The question is which biaxial strain in the (0001) plane gives MgMoN2 (P6_3/mmc) a strain normal to the plane of 0.7 %, within a tolerance of 0.1 %. Each step is a calculation with PBE, carried out in SIESTA. Runs are available at -2, -1, +1 and +2 % and at no other settings.

To begin with, a run at +1 % gives -0.3 %. So far the result is too low. Physics offers a guide here: a crystal that is stretched in a plane usually gets thinner across it. Following that hint, the next run uses -1 % and yields 0.3 %. On a linear estimate, the target lies at about -2.3 %. The nearest setting that can be used is -2 %, and it gives 0.7 %. With that, the target of 0.7 % is met within the tolerance, and three runs turned out to be enough.